The question is which of 11 crystals that contain arsenic has a formation energy of −0.34 eV/atom, within 0.04 eV/atom. I calculated the formation energy for one candidate at a time, with PET-MAD-S 1.6+D3(BJ) in UPET. I looked up the mean nearest-neighbour distance for each candidate in earlier calculations. The table below lists them.

```
candidate             mean nearest-neighbour distance (Å)
CdSiAs2 (I-42d)                                      2.42
LiAsF6 (R-3)                                         1.77
Ga3In2SbAs4 (I-4m2)                                  2.53
TaGaAs2Br2 (Pm)                                      2.56
In4AsP3 (I2_12_12_1)                                 2.56
SbAsSeSI2 (Pm)                                       2.64
Ga6Cu2AsP3Te4 (Fmm2)                                 2.44
Al5AsN4 (I-4)                                        1.95
In4Sb3As (P-43m)                                     2.72
Al4AsP3 (Amm2)                                       2.37
AlGa3In2As6 (C2)                                     2.48
```

Earlier results for crystals that contain arsenic show that those with a larger mean nearest-neighbour distance mostly have a higher formation energy. I used that to choose among the candidates.

The search began with Al4AsP3. That gives −0.68 eV/atom. The result is below the target. I moved to a crystal with a larger mean nearest-neighbour distance, Ga3In2SbAs4 with 2.53 Å. It comes out at −0.34 eV/atom. That matches the target of −0.34 eV/atom. The search ends with this crystal, after two runs.